So here's the problem: of 8 crystals that contain silicon, which one has a minimum direct gap of 1.903 eV, to within 0.200 eV? We'll compute the minimum direct gap one candidate at a time, with RPBE in GPAW 26.7.0. One thing to keep in mind: the structures were relaxed beforehand with a different method, PBEsol.

We start with the mean atomic mass, which is known for all of them.

| candidate | structure | mean atomic mass (u) |
|---|---|---|
| SiO2 | Pna2_1 | 20 |
| Si3N4 | P6_3/m | 20 |
| Mg4SiGeSn2N8 | P1 | 34 |
| Si15Ge | P3m1 | 31 |
| HfSi2GeO8 | P3m1 | 36 |
| Hf3Si2GeN8 | Pm | 55 |
| SiO2 | Ima2 | 20 |
| Cd2SiGeO6 | R3 | 42 |

Earlier results for crystals that contain silicon show that those with a higher mean atomic mass mostly have a smaller minimum direct gap. That gives us a way to choose the next candidate.

1. First we calculate SiO2 (Pna2_1). The result is 5.913 eV.
2. The result is above the target, so we pick a crystal with a higher mean atomic mass, namely Cd2SiGeO6 at 42 u, and get 2.280 eV.
3. Too high. We go to a higher mean atomic mass and take Hf3Si2GeN8, whose mean atomic mass is 55 u. That gives 2.090 eV.

So this crystal is the match, and the search ends after three runs.